Using VASP at the PBEsol level, we search for the share of Sc replaced by Al that brings the mean nearest-neighbour distance of Sc5GaN6 (C2/m) to 2.043 Å within 0.005 Å. Runs are available at 0, 20, 60, 80 and 100 % and at no intermediate values.

Starting from 100 %, the result is 2.027 Å. Here the first setting, taken from one end of the range, gave too low a result. Consequently, the search moves to 60 %, which gives 2.067 Å. A straight line through the last two runs reaches the target near 84 %. The nearest available setting, 80 %, gives 2.040 Å. This value is within the tolerance, and the search stops here after three runs.